We search 16 crystals of space group P31m that contain nitrogen for one whose formation energy equals -1.02 eV/atom within 0.06 eV/atom. Each candidate in turn gets a calculation with LDA in CP2K 2026.2.

Earlier calculations provide the following values of the volume per atom for the candidates.

| candidate | volume per atom (Å³) |
|---|---|
| Al2InB3N6 | 8.676 |
| Al2GaB3N6 | 8.115 |
| ScAl5N6 | 10.679 |
| Al2Ga3InSb3N3 | 19.196 |
| Al3GaIn2N6 | 11.967 |
| Al3Ga2InN6 | 11.303 |
| AlGa5N6 | 11.042 |
| Al6As3PN2 | 17.052 |
| Al6AsP2N3 | 14.877 |
| Al6As3P2N | 18.940 |
| Sc5AlN6 | 12.315 |
| Al5GaN6 | 10.327 |
| In6As5N | 25.041 |
| Al2Ga3InAs3N3 | 16.602 |
| AlGa2In9N12 | 14.160 |
| Al2Ga3InP3N3 | 15.534 |

Earlier results for crystals of space group P31m that contain nitrogen guide the search. In these crystals, the formation energy is mostly higher when the volume per atom is larger.

1. We begin with Al6As3P2N and obtain -0.64 eV/atom.
2. The result lies above the target. We therefore turn to Al2Ga3InP3N3, whose volume per atom of 15.534 Å³ is smaller, and obtain -0.57 eV/atom.
3. Against the rule of thumb, Al2Ga3InP3N3 takes us further from the target. The volume per atom does not decide the outcome alone. A smaller volume per atom should bring the value down, so we try Al3GaIn2N6 (11.967 Å³) and find -1.02 eV/atom.

That matches the target of -1.02 eV/atom, and the search stops after three runs.